### Finding the strain along [100] under uniaxial stress that gives SiO2 (C222_1) a chosen density

To find where the density of SiO2 (C222_1) equals 2.11 g/cm³ within 0.01 g/cm³, we vary the strain along [100] under uniaxial stress and calculate each setting with PBEsol in VASP 6.6.1. We compute this quantity only at -2, -1, 0, +1 and +2 %.

At +1 %, the calculation yields 2.13 g/cm³. With the current value too high, we turn to +2 %, because stretching a crystal usually lowers its density. This run yields 2.10 g/cm³. This result lies within the tolerance, and the search ends.